# Finding a crystal with a given minimum direct gap among crystals of space group P-4m2

Among 10 crystals of space group P-4m2, which one has a minimum direct gap of 5.04 eV, within 0.08 eV? To answer this, we calculate the minimum direct gap with LAK in VASP 6.6.1, one candidate after another.

For each candidate, the formation energy has already been calculated. We collect these values here.

| candidate | formation energy (eV/atom) |
|---|---|
| Al2AsP | -0.66 |
| Zn3CdO4 | -1.67 |
| SiGe2Sn | 0.10 |
| Zn2SeO | -1.21 |
| Mg3CdO4 | -2.50 |
| AlInAs2 | -0.50 |
| ZnSnP2 | -0.31 |
| ZrHfO4 | -3.85 |
| Al2SbAs | -0.37 |
| HfSiC2 | -0.08 |

Among crystals of space group P-4m2, a higher formation energy mostly goes with a smaller minimum direct gap. We use this to guide the search. The first candidate is Mg3CdO4. Its minimum direct gap comes out as 2.35 eV. Too low. We move to a lower formation energy and select ZrHfO4, with -3.85 eV/atom. There the value is 5.03 eV. This crystal meets the requirement, and the search ends.